A search over pressure for a chosen band gap of AlB2N3 (R32)

Calculations with LDA in VASP were used to determine at which pressure the band gap of AlB2N3 (R32) came to 2.012 eV, within 0.007 eV. The structures used here had previously been relaxed with rVV10. Runs were possible at 0, 0.5, 1 and 2 GPa and at no intermediate or further settings.

The first run, at 0 GPa, gave 2.157 eV. Since the first run was at the limit of the range and gave too high a value, every remaining candidate lay on one side of it. The following run used 0.5 GPa and returned 2.115 eV. A linear estimate from the last two runs put the target at about 1.73 GPa, so the next run was made at the nearest available setting, 2 GPa. It gave 2.009 eV. Since this fell within the tolerance, the search stopped after three runs.